We look for a crystal with a density of states near the Fermi level of 0.48 states/eV per atom, give or take 0.03 states/eV per atom, among 8 crystals of space group P4/mmm. Each candidate is calculated in turn with PBE+rVV10L in VASP 6.6.1. We took the structures as relaxed with PBEsol and did not relax them again. Below are the candidates together with their known mean atomic mass.

```
candidate,mean atomic mass (u)
HfTi2PbO6,58
La2ScRuO6,52
Ta2CoRu,130
TiIn,81
NbRu,97
La2ScTiO6,47
CoNiSi4,38
Ti2NbPbO6,49
```

For crystals of space group P4/mmm, earlier calculations show that the density of states near the Fermi level is mostly higher where the mean atomic mass is higher. We made use of this trend when choosing candidates.

The first candidate is Ti2NbPbO6, and its density of states near the Fermi level comes out as 0.73 states/eV per atom. To bring the value down, we take CoNiSi4, which has a lower mean atomic mass (38 u). This gives 0.19 states/eV per atom. A linear estimate from the last two results gives a mean atomic mass of about 44 u. The closest remaining candidate is La2ScTiO6, at 47 u. It gives 0.41 states/eV per atom. It is worth recording how this search ended. The runs completed so far, read alongside the search rule, indicate that the crystal we are looking for should have a mean atomic mass between 47 u and 49 u. None of the remaining candidates lies in that window, so the search closes without a result. Of the crystals computed, La2ScTiO6 came closest, with 0.41 states/eV per atom.